### Si (diamond): reaching a target density by varying the share of Si replaced by Sn

Question: at which share of Si replaced by Sn does the density of Si (diamond) reach 4.65 g/cm³, within 0.10 g/cm³? Calculations with PBEsol in CP2K answer it. Runs are available only at 0, 12.5, 62.5, 75 and 100 %.

Run 1 at 75 % gives 4.94 g/cm³.

Too high. A second run at 62.5 % shows which way to go. It gives 4.67 g/cm³. This is within the tolerance. The search ends.